**Screening crystals of space group C2/m for a target band gap**

This search looks among 10 crystals of space group C2/m for one whose band gap is 1.08 eV within 0.10 eV, calculating candidates one by one with PBEsol in the unnamed plane-wave code.

The shortest interatomic distance of each candidate is known from earlier calculations and is listed in the following table.

```
candidate	shortest distance (Å)
AlCu	2.38
NaAuO2	2.01
Cr2FeS4	2.23
Ba2LaNbO6	2.00
LiMnO2	1.91
Ba2TaBiO6	1.99
BaBiO3	2.13
TaAlO4	1.81
Si	2.32
Bi	3.22
```

The choice of candidates was guided by earlier results for crystals of space group C2/m, in which a larger shortest interatomic distance mostly came with a smaller band gap.

We begin with Ba2LaNbO6, which gives 3.13 eV. The result is above the target, so AlCu, with a larger shortest interatomic distance of 2.38 Å, is calculated next and gives 0.00 eV. A linear estimate from the last two results places the target near a shortest interatomic distance of 2.25 Å, so we take Cr2FeS4, the closest remaining candidate at 2.23 Å, which yields 0.00 eV. The value falls short of the target, so the next candidate has a smaller shortest interatomic distance. This is NaAuO2, with 2.01 Å, and it gives 1.23 eV. With the result too high, the search moves to BaBiO3, whose shortest interatomic distance of 2.13 Å is larger, and obtains 0.00 eV. After five runs, no untried candidate remains with a shortest interatomic distance between 2.01 Å and 2.13 Å, which is the interval where the results and the guiding rule place the wanted crystal. Of the crystals computed, NaAuO2 came closest, with 1.23 eV.